For Be2C (antifluorite), we looked for the strain along [111] under uniaxial stress at which the volume per atom was 6.71 Å³, give or take 0.01 Å³. We ran PBEsol in Quantum ESPRESSO at one setting after another. We restricted ourselves to -0.8, 0, +0.8 and +1.6 %, because no calculations could be carried out at any other setting.

Our first run was at 0 %. It gave 6.67 Å³.

We were too low at this stage. Since stretching a crystal usually gives it more volume, we moved to +1.6 %, on the side that should correct this. That run gave 6.75 Å³.

The last two runs defined a straight line, which met the target at about +0.80 %. We chose +0.8 % as the nearest setting, and it gave 6.71 Å³.

This was within the tolerance, so the search stopped here.